The target is a maximum zone-centre phonon frequency without LO shift of 352 cm⁻¹, within 30 cm⁻¹. There are 13 crystals that contain vanadium to choose from. Each is calculated in turn with HSE06 in the unnamed code. The table below shows the volume per atom for each candidate. The values come from earlier calculations.

| candidate | structure | volume per atom (Å³) |
|---|---|---|
| V2Al | I4/mmm | 13.89 |
| Ti3VC4 | I4/mmm | 9.60 |
| LuVO4 | I4_1/amd | 12.81 |
| V5Mo3 | P4/mmm | 13.80 |
| V2Zn5Al | C222 | 15.14 |
| V2In | I4/mmm | 15.72 |
| Ti2V | Cmcm | 15.72 |
| LuScV2O8 | I-4m2 | 12.24 |
| KBaV2O6 | Fm-3m | 11.28 |
| VCo | CsCl type | 12.28 |
| NbVMo2 | F-43m | 15.27 |
| V3MoN4 | P-6m2 | 8.68 |
| V2Ga | I4/mmm | 13.62 |

Among crystals that contain vanadium, a larger volume per atom mostly goes with a lower maximum zone-centre phonon frequency without LO shift. This follows from earlier results and guides the search.

We start with V2Zn5Al, which gives 277 cm⁻¹.

This is too low, so the next candidate has a smaller volume per atom: V2Al, with 13.89 Å³. It gives 354 cm⁻¹.

This crystal is the one we looked for. The search ends here.